The task: find, among 12 crystals of space group I4/mmm, a crystal whose band gap is 3.994 eV within 0.100 eV. We run HSE06@PBE in GPAW 26.7.0, one candidate at a time. Structure relaxation was done first, with PBEsol, and the values here build on those structures. Here is the mean atomic mass of every candidate, which we know beforehand.

| candidate | mean atomic mass (u) |
|---|---|
| K3BrCl2 | 44.68 |
| Cd3Cl4F2 | 57.45 |
| K2MgF4 | 25.50 |
| Rb2SnBr4Cl2 | 75.57 |
| Al3InN4 | 31.47 |
| Li3SbO4 | 25.82 |
| Mg8Se5S3 | 42.84 |
| Ba3SO2 | 79.34 |
| Li2Ta2PbO7 | 57.91 |
| Al2Os | 81.40 |
| CsBrF | 77.27 |
| Li4I2O | 42.51 |

Among crystals of space group I4/mmm, a higher mean atomic mass has mostly gone with a smaller band gap in earlier results. That guides which candidate we try.

Starting with K3BrCl2, we get 5.964 eV.

Too high. We move to a higher mean atomic mass and take Li2Ta2PbO7, with 57.91 u, which gives 3.865 eV.

The linear estimate from the last two results is a mean atomic mass of about 57.10 u. Of those left, Cd3Cl4F2 is nearest at 57.45 u: 4.010 eV.

So this crystal is the one we were looking for.